The task is to find which of 13 crystals of two elements has a band gap of 2.3 eV, within 0.3 eV. The band gap is calculated for one candidate at a time, with HSE06+D3(BJ) in VASP. The geometries were not relaxed in these runs. They had been relaxed with rev-vdW-DF2 before. Each candidate's mean atomic mass is given in the following table.

```
candidate          mean atomic mass (u)
NbS2 (R3m)                        52.34
AuI3 (P2_1/c)                    144.42
TaSe2 (Cmcm)                     112.96
NbSe2 (R3m)                       83.62
GaTe (P6_3/mmc)                   98.66
SnTe2 (CdI2 type)                124.64
AsS (rock salt)                   53.49
ZnO (rock salt)                   40.69
PF3 (P6_3)                        21.99
GaTe (P-6m2)                      98.66
MgO (rock salt)                   20.15
Sb2S3 (Pnma)                      67.94
SO2 (Aea2)                        21.35
```

Earlier results for crystals of two elements show a trend. Those with a higher mean atomic mass mostly have a smaller band gap. This guides the choice. The rule applies only to crystals of two elements. A first calculation for Sb2S3 gives 1.8 eV. This lies below the target. The search moves to a lower mean atomic mass. The candidate is AsS (53.49 u), and it gives 0.0 eV. With AsS, the result drifted away from the target. So the mean atomic mass is only a rough guide. The search goes on. Because the last result is too low, SO2 is chosen next for its lower mean atomic mass, 21.35 u. It yields 4.1 eV. The last two results define a straight line. It reaches the target at a mean atomic mass of roughly 35.46 u. ZnO, at 40.69 u, is the nearest remaining crystal. It yields 2.5 eV. This is the crystal sought. The search is complete.